Identifying a crystal with a target minimum direct gap among crystals that contain germanium

The task was to identify which of 11 crystals that contain germanium has a minimum direct gap of 2.98 eV within 0.10 eV. The minimum direct gap was computed successively for individual candidates with r2SCAN+D3(BJ) in VASP. These calculations were performed on structures relaxed earlier with PBE+D3(BJ).

The candidates and their previously known mean atomic mass are as follows.

| candidate | structure | mean atomic mass (u) |
|---|---|---|
| GeSnS4 | P2/m | 53.26 |
| GeSnSe3S | Cm | 76.72 |
| GeS2 | I-42d | 45.58 |
| SiGeN2 | R3m | 32.18 |
| GeSb2O5 | Imm2 | 49.52 |
| GeSn3Se8 | P-3m1 | 88.38 |
| Ge2AsP | Cm | 62.79 |
| CaGeF4 | P4/nmm | 31.45 |
| GeSn2Se4S2 | Cm | 76.67 |
| GeSnSe3S | Pm | 76.72 |
| GeSiC2 | R3m | 31.18 |

For crystals that contain germanium, earlier results indicate that the minimum direct gap is mostly smaller where the mean atomic mass is higher. The search made use of this relation. The search started with GeSnSe3S (Cm), whose minimum direct gap comes out as 0.67 eV. Since the result is too low, GeS2, whose mean atomic mass is lower at 45.58 u, was calculated next, giving 2.94 eV. This crystal thus satisfies the target of 2.98 eV within the tolerance and is the one sought.